### Finding the right biaxial strain in the (100) plane for a target mean nearest-neighbour distance in LuScTa2O8 (P2)

For LuScTa2O8 (P2), I searched for the biaxial strain in the (100) plane that sets its mean nearest-neighbour distance to 1.9739 Å, within 0.0005 Å, using MACE-MPA-0 in MACE. The settings available to me were limited to -0.75, 0, +0.75 and +1.5 %.

I started at +1.5 % and got 1.9801 Å. So far the value was too high. It is well established that stretching a crystal usually moves its atoms apart, so the next setting to try was 0 %, and it gave 1.9738 Å. This falls within the tolerance, and I stopped there.